This section describes a search among 15 crystals that contain indium for a band gap of 2.96 eV, with a tolerance of 0.10 eV. Calculations are performed with r2SCAN in VASP, one candidate at a time.

Known values of the mean atomic mass for the candidates are collected in the table below.

| candidate | structure | mean atomic mass (u) |
|---|---|---|
| Sr4In2PN | Amm2 | 78.1 |
| Al5InN6 | P31m | 27.8 |
| AlInO2 | I4mm | 43.4 |
| GaInCdSiAs4 | I-4 | 78.1 |
| In3SbAs2 | P2/m | 102.7 |
| AlGaIn6P8 | Amm2 | 64.6 |
| In6Te | R-3m | 116.6 |
| ScInN2 | Cmmm | 46.9 |
| InAgBr4 | P2_1/c | 90.4 |
| In4CO4 | Cmc2_1 | 59.5 |
| GaInN2 | Cm | 53.1 |
| AlIn3S6 | R3 | 56.4 |
| In3SbN2 | Imm2 | 82.4 |
| LiIn2Ir | Heusler | 107.2 |
| TaInPb2O6 | I4/m | 80.6 |

Candidates are selected using a trend found in earlier results for crystals that contain indium: those with a higher mean atomic mass mostly have a smaller band gap.

The search starts with LiIn2Ir, which gives 0.00 eV. A lower mean atomic mass is sought in the next candidate because the last result lies below the target. This leads to AlInO2, with 43.4 u, which gives 2.92 eV. The search ends here, since this crystal reaches the target of 2.96 eV within the tolerance after two runs.